### Finding the biaxial strain in the (100) plane at which ZrTiO4 (Cmmm) reaches a given volume per atom

Our task is to locate the biaxial strain in the (100) plane that brings the volume per atom of ZrTiO4 (Cmmm) to 12.17 Å³, within 0.03 Å³, by means of PBE calculations in VASP 6.6.1. The admissible settings for a run are -1.6, -0.8, 0, +0.8 and +1.6 %. No other values can be treated.

Starting at 0 %, we obtain 11.87 Å³. As the value found so far is too low and stretching a crystal usually gives it more volume, the search continues with +1.6 %. The result at this setting is 12.16 Å³. The result therefore meets the target within the tolerance. In total, two runs were needed.